Among 8 crystals of the CsCl type that contain gold, one with a shear modulus of 39.08 GPa, within 0.60 GPa, is sought. Candidates are calculated one at a time with PBE in GPAW 26.7.0.

The table lists the volume per atom of each candidate from earlier calculations.

```
candidate  volume per atom (Å³)
TiAu                       17.6
ZnAu                       16.2
MgAu                       18.1
YAu                        23.4
LuAu                       22.1
AuPt                       16.9
LiAu                       15.4
AuPd                       16.8
```

Among crystals of the CsCl type that contain gold, a larger volume per atom mostly goes with a higher shear modulus, according to earlier results. The search uses this.

For AuPd, the first candidate, the shear modulus is 30.92 GPa. The value is too low, so TiAu is tried next for its larger volume per atom of 17.6 Å³. It gives 36.05 GPa. Through the last two results, a straight line meets the target near a volume per atom of 18.1 Å³. MgAu, with 18.1 Å³, is closest of those left and gives 30.73 GPa. Against the rule of thumb, MgAu moved the result away from the target. The volume per atom alone does not decide, and the search continues. Since the result is below the target, the next candidate has a larger volume per atom. The choice is LuAu (22.1 Å³), which gives 38.74 GPa. With 38.74 GPa, LuAu meets the target of 39.08 GPa after four runs.